We want to find the share of Pb replaced by Sr at which PbO (P4/nmm) has a mean nearest-neighbour distance of 2.332 Å, give or take 0.003 Å. To get there we run r2SCAN+rVV10 calculations in VASP. Keep in mind that runs are possible only at 0, 25, 50, 75 and 100 %, and at no other setting.

We begin at 75 %, which gives 2.374 Å. The result is too high, and we need a second point to know which way to move. At 25 % we get 2.330 Å. That is within the tolerance of the target, so the search ends here. Interpolating between the runs, the value of exactly 2.332 Å would sit at about 27.3 %.